# Matching a wanted maximum zone-centre phonon frequency without LO shift within crystals of space group Pmma

Using MACE with MACE-MPA-0, we calculate the maximum zone-centre phonon frequency without LO shift of 14 crystals of space group Pmma one by one until one comes to 360.26 cm⁻¹, within 20.00 cm⁻¹. The table lists the mean nearest-neighbour distance for each candidate, taken from earlier calculations.

<table>
<tr><th>candidate</th><th>mean nearest-neighbour distance (Å)</th></tr>
<tr><td>LaGeNO2</td><td>2.067</td></tr>
<tr><td>NbAlO4</td><td>1.916</td></tr>
<tr><td>InCu2Sb</td><td>2.624</td></tr>
<tr><td>InPd2Sb</td><td>2.764</td></tr>
<tr><td>CoMo</td><td>2.568</td></tr>
<tr><td>TiCu</td><td>2.667</td></tr>
<tr><td>NbVO4</td><td>1.903</td></tr>
<tr><td>Ca2SO</td><td>2.565</td></tr>
<tr><td>IrMo</td><td>2.719</td></tr>
<tr><td>InAu3O2</td><td>2.098</td></tr>
<tr><td>HfTa3Si4</td><td>2.608</td></tr>
<tr><td>CaPbO2</td><td>2.321</td></tr>
<tr><td>Co3PdSiGe</td><td>2.379</td></tr>
<tr><td>NbMoN2</td><td>2.201</td></tr>
</table>

Among crystals of space group Pmma, a larger mean nearest-neighbour distance has mostly gone with a lower maximum zone-centre phonon frequency without LO shift in earlier results, and the search uses this as a guide. We begin with InPd2Sb, which gives 179.65 cm⁻¹. Too low. The next choice is Ca2SO, whose mean nearest-neighbour distance of 2.565 Å is smaller, and its result is 355.63 cm⁻¹. That meets the target of 360.26 cm⁻¹ within the tolerance. The search ends here, after two runs.